For GaAg2 (P-62m), the pressure is sought at which the lattice parameter c comes to 2.883 Å, with a tolerance of 0.003 Å. Each run is a PBEsol calculation in GPAW 26.7.0. Calculations are available only at 0, 1.5, 3 and 6 GPa.

At 6 GPa, the starting point, the value is 2.856 Å. It is known that pressure usually shortens the lattice parameters. Given a result that is too low, the search continued with 1.5 GPa, which gave 2.894 Å. A straight line through the previous two results crosses the target at about 2.8 GPa. Taking the nearest available setting, 3 GPa, yields 2.881 Å. This meets the target 2.883 Å within the tolerance, and no further run is needed.